## Finding the right share of Cu replaced by Al for the volume per atom of Cu (fcc)

The aim was a volume per atom of 11.845 Å³ for Cu (fcc), within 0.100 Å³, by adjusting the share of Cu replaced by Al. All runs were PBEsol calculations in GPAW 26.7.0. The calculations can only be run at 0, 25, 50 and 75 %.

To begin with I did a run at 75 % and got 14.832 Å³. The first run used a setting at one end of the range, and its result was too high. That leaves only the settings on one side, so I tried 50 % next, which gave 13.109 Å³. A linear estimate from the last two points puts the target at roughly 32 %, so the next run was at 25 %, the closest available setting, giving 12.108 Å³. Still short of the target, though heading the right way, so I pushed on to 0 % and got 11.448 Å³. So the search ends without a match. The target, 11.845 Å³, falls between the results for the neighbouring settings 0 % and 25 %, and neither is within the tolerance. The closest result is 12.108 Å³, for 25 %. On a straight line between the two, the target would be met at about 15 %.